In this section, 9 crystals that contain tin were searched for one with a minimum direct gap of 1.13 eV to within 0.04 eV. The runs were made one after another with RPBE+D3 in GPAW 26.7.0. All structures used here had first been relaxed with PBE+D3(BJ). Before the search, the mean atomic mass of every candidate was available. These values are listed in the table that follows.

```
candidate          mean atomic mass (u)
CdSnO2 (P4mm)                     65.78
SnCl4 (P2/c)                      52.10
SnSe2 (P6_3mc)                    92.22
MgSnO2 (P4mm)                     43.75
SnO2 (P6_3mc)                     50.24
SnSeS (P3m1)                      76.58
SnSe2 (CdI2 type)                 92.22
ZnSnO2 (P4mm)                     54.02
SnS2 (P6_3mc)                     60.94
```

Previous results had indicated that, among crystals that contain tin, a higher mean atomic mass usually meant a smaller minimum direct gap, and candidates were chosen with this in view.

For SnO2, the first candidate, the minimum direct gap was 1.81 eV.

This was too high, so a crystal with a higher mean atomic mass was taken next: CdSnO2, whose mean atomic mass was 65.78 u. It gave 1.13 eV.

This crystal matched the target, and the search was complete after two runs.